For TiAlBi2O6 (Amm2) we search for the strain along [010] under uniaxial stress that gives a uniaxial stress of −1.8 GPa within 0.3 GPa. Each run is a SevenNet-0 calculation in SevenNet 0.13.0. The setup allows runs at -2, -1, +1 and +2 % and at nothing in between.

The first run, at +2 %, gives 3.0 GPa. The current result is too high. It helps to recall that more stretching needs more tensile stress. Following that, we moved to +1 %, with a result of 1.5 GPa. Drawing a straight line through the last two points puts the target near −1.2 %. So we go to −1 %, which gives −1.6 GPa. That is within the tolerance, so the search ends here.